Target: a maximum zone-centre phonon frequency without LO shift of 534.57 cm⁻¹ for BaTiO3 (P4mm), within 2.00 cm⁻¹. The setting to vary is the strain along [110] under uniaxial stress. All runs use PBEsol in VASP. Settings are fixed in advance. They are -2.4, -1.2, 0, +1.2 and +2.4 %, and runs are possible at these only.

At 0 %, the first calculation gives 513.87 cm⁻¹. The value is too low. With only one run, the right direction is unclear. The second run, at −1.2 %, gives 522.28 cm⁻¹. The last two runs suggest, on a straight line, a setting of about −3.0 %. The nearest available one is −2.4 %. At −2.4 %, the value is 533.30 cm⁻¹. This lies within the tolerance. The search took three runs.